Using rVV10 in the unnamed code, we calculate the effective hole mass of candidates from a set of 11 sheets that contain selenium, one at a time, until one lies within 0.070 mₑ of 0.570 mₑ. From earlier calculations we already know the band gap of every candidate. The values are collected here:

```
candidate,form,band gap (eV)
ScSbTe2Se,single layer,0.9
Th2SeS5,single layer,1.5
AsSe2,single layer,1.4
Al2Se5,2 layers,1.3
MgPSe3,3 layers,1.9
PbSeO3,2 layers,3.0
Sn4Se7S,single layer,0.6
Ga4Se3S,2 layers,1.2
Ag2WSe4,2 layers,1.0
ScSiSe3,2 layers,1.2
Bi3SbTe5Se,2 layers,0.4
```

Among sheets that contain selenium, a larger band gap mostly goes with a larger effective hole mass, according to earlier results. That helps us decide which candidate to try. The first candidate is ScSiSe3, and its effective hole mass comes out as 0.308 mₑ. Too low. We pick AsSe2, whose band gap is larger at 1.4 eV, and obtain 0.373 mₑ. A linear estimate from the last two results points to a band gap of roughly 2.0 eV. The closest candidate left is MgPSe3, at 1.9 eV, which gives 0.587 mₑ. That matches the target within the tolerance, and the search ends with this crystal.